The question is which of 13 crystals that contain calcium has a minimum direct gap of 2.80 eV, within 0.20 eV. We calculate the minimum direct gap with LDA in SIESTA, one candidate at a time. Before these calculations, the crystal structures had already been relaxed with PBEsol. We start with the mean atomic mass, which is known for all of them.

```
candidate,structure,mean atomic mass (u)
K3Ca2SbO6,Fddd,34.6
Ca2MgBi2H4O10,P-1,36.1
Ba2SrCaTi4O12,I4/mmm,39.3
Ca2Ti2S3O3,Fmm2,32.0
SrCaPb2O6,I-42m,63.8
Ba2CaTi3O9,Cmmm,40.2
Ca2SiO4,Pnma,24.6
SrCaHf2O6,P4/mmm,58.1
Ca2Hf2S3O3,Fmm2,58.1
Ca2MgSb2H4O10,P-1,26.9
CaLi2SiO4,I-42m,18.3
CaLi2GeO4,I-42m,23.8
Ca2YInSe5,Cmc2_1,75.4
```

We can lean on what is known for crystals that contain calcium. There, those with a higher mean atomic mass have mostly shown a smaller minimum direct gap, and this guides the choice. Let's begin with CaLi2GeO4. Its minimum direct gap is 4.38 eV. The result is above the target, so we pick a crystal with a higher mean atomic mass, namely Ba2CaTi3O9 at 40.2 u, and get 1.90 eV. Using a straight line through the two latest results, we'd want a mean atomic mass of about 34.2 u. Among those left, K3Ca2SbO6 is nearest at 34.6 u, and its result is 2.75 eV. That meets the target of 2.80 eV within the tolerance, so this crystal is the answer. The search took three runs.